We search 11 crystals that contain gallium for one with a band gap of 1.0 eV, within 0.1 eV. Each candidate is calculated in turn with r2SCAN+D3(BJ) in GPAW. All calculations start from structures relaxed with PBEsol.

For guidance, the table below gives the known mean atomic mass of each candidate.

```
candidate,structure,mean atomic mass (u)
GaInSbN,R3m,80.1
Ga3AsP2,I-4m2,57.7
GaInAsP,Pm,72.6
AlGaInN3,P3m1,42.3
GaTlAsP,P3m1,95.0
GaBiAsP,P3m1,96.1
AlGa3SbAs2P,Pm,67.3
SrGa4,I4/mmm,73.3
AlGa2As3,Imm2,65.2
AlGa2P3,I-4m2,43.2
GaAlAs2,Pmc2_1,61.6
```

Earlier results for crystals that contain gallium show that those with a higher mean atomic mass mostly have a smaller band gap. This guides the choice of candidates.

First we calculate GaAlAs2 and obtain 1.5 eV. The result is above the target. Next is GaInAsP, with a higher mean atomic mass of 72.6 u, which gives 0.9 eV. This crystal is the one we were looking for.